Question for this entry: which of the 10 films with (100) faces that contain germanium reaches a work function of 4.414 eV (within 0.030 eV)? Each candidate gets its own PBEsol calculation in GPAW. Earlier calculations give the following mean nearest-neighbour distances for the candidates:

| candidate | crystal structure | film | mean nearest-neighbour distance (Å) |
|---|---|---|---|
| RhGe(100) | Pnma | 8.5 Å | 2.446 |
| PtGe2(100) | Pnnm | 11.6 Å | 2.456 |
| TiVSi2Ge2(100) | C2 | 4.2 Å | 2.530 |
| CeCu2Ge2(100) | I4/mmm | 6.2 Å | 2.532 |
| AuRuGe2(100) | Pmn2_1 | 3.7 Å | 2.486 |
| TiTaSi2Ge2(100) | C2 | 4.3 Å | 2.546 |
| TiNbSi3Ge(100) | C2 | 4.2 Å | 2.558 |
| BaMgGe(100) | P4/nmm | 6.9 Å | 2.938 |
| TaMoSi2Ge2(100) | C2/m | 8.1 Å | 2.584 |
| ZrTiSiGe(100) | P2_1/m | 9.7 Å | 2.563 |

For films with (100) faces that contain germanium, earlier results suggest that when the mean nearest-neighbour distance is larger, the work function is mostly smaller. That guides my next pick.

Candidate 1 is TiVSi2Ge2(100). Result: 4.447 eV. The result is above the target, so I picked TiTaSi2Ge2(100), with a larger mean nearest-neighbour distance of 2.546 Å. Result: 4.407 eV. This is within tolerance, so the search ends here after two runs.